Which of 10 crystals that contain tin has a mean nearest-neighbour distance of 2.44 Å, within 0.03 Å? The mean nearest-neighbour distance is calculated with PET-OMat-S in UPET, one candidate at a time. The known mean atomic masses of the candidates are listed below.

| candidate | mean atomic mass (u) |
|---|---|
| HgPtSn (half-Heusler) | 171.5 |
| ZnSnN2 (Pna2_1) | 53.0 |
| Mo6SnS8 (R-3) | 63.4 |
| Ni3Ag3Sn2 (Pmm2) | 92.1 |
| Si2Ge2SnC (I-4m2) | 55.4 |
| Hf2SnC (P6_3/mmc) | 121.9 |
| Si4SnC5 (Cm) | 29.1 |
| Cu2ZnSnSe4 (Aem2) | 78.4 |
| MoSnO4 (I4_1md) | 46.4 |
| MgCu4Sn (F-43m) | 66.2 |

Within crystals that contain tin, mean atomic mass and mean nearest-neighbour distance mostly rise together in earlier results, with a higher mean atomic mass giving a larger mean nearest-neighbour distance. This guides which candidate comes next. The first calculation, for Hf2SnC, gives 2.48 Å. The result is too high. Next is Ni3Ag3Sn2, whose mean atomic mass is lower at 92.1 u, and it gives 2.74 Å. Ni3Ag3Sn2 goes the wrong way, which shows that mean atomic mass is not all that matters. The search continues from here. Since the value is too high, ZnSnN2 follows, with its lower mean atomic mass of 53.0 u. The result is 2.07 Å. By a straight line through the last two results, the target lies at a mean atomic mass of roughly 74.6 u. Next is Cu2ZnSnSe4 (78.4 u), with a result of 2.44 Å. This crystal meets the target within the tolerance, which ends the search.